This search identifies, among 11 crystals that contain cobalt, a crystal whose density of states near the Fermi level equals 0.71 states/eV per atom within 0.03 states/eV per atom, calculating one candidate at a time (PBE, FLEUR MaX-R8.1). Geometries come from an earlier relaxation with PBEsol. The mean atomic mass, already known, is listed for each candidate:

```
candidate           mean atomic mass (u)
CoPt (Imm2)                        127.0
NbCoO4 (Cmmm)                       36.0
Fe4CoNi (Pm)                        56.8
CoSi (P6/mmm)                       43.5
FeCo3Ni3Pd (P4mm)                   64.4
CoIrSi2 (P4/mmm)                    76.8
Fe2Co3Pt3 (P4mm)                   109.2
Fe2CoNi (P2/m)                      57.3
Fe2CoNi3Pd2 (C2/m)                  69.9
Co2NiPt (P4/mmm)                    92.9
NbFeCoSi (F-43m)                    58.9
```

Guided by earlier results, in which crystals that contain cobalt with a higher mean atomic mass mostly show a higher density of states near the Fermi level, the search proceeds accordingly.

First, CoSi is calculated: 0.37 states/eV per atom. Since the value lies below the target, we turn to CoIrSi2, whose mean atomic mass is higher at 76.8 u. It gives 0.69 states/eV per atom. With this result, the crystal matching 0.71 states/eV per atom is found.